We determine the biaxial strain in the (110) plane at which the mean nearest-neighbour distance of AlP (zinc blende) reaches 2.391 Å to within 0.001 Å, using GFN1-xTB calculations performed with tblite 0.8.0. The available runs are restricted to settings of -1, -0.5, 0, +0.5 and +1 %.

An initial calculation at 0 % yields 2.408 Å.

The current value is too high. As stretching a crystal usually moves its atoms apart, the appropriate next setting is -1 %, for which the calculation returned 2.391 Å.

The result agrees with the target of 2.391 Å within the tolerance, which concludes the search.